**Determination of the biaxial strain in the (001) plane at which Al4SbAs3 (P-43m) attains a specified minimum direct gap**

For Al4SbAs3 (P-43m), the biaxial strain in the (001) plane is to be found at which the minimum direct gap equals 0.57 eV within 0.01 eV. Runs are made with PBE in CP2K. Runs are limited to the following settings: 0, +0.75, +1.5 and +2.25 %.

The initial run is carried out at 0 % and gives 0.73 eV. At the outermost setting used in the first run, the value came out too high, which leaves only the settings on one side. Of these, +1.5 % is taken next and gives 0.63 eV. A straight line through the last two runs reaches the target at about +2.40 %. The nearest available setting, +2.25 %, gives 0.57 eV. The target of 0.57 eV is thus reached within the tolerance, and the search ends here.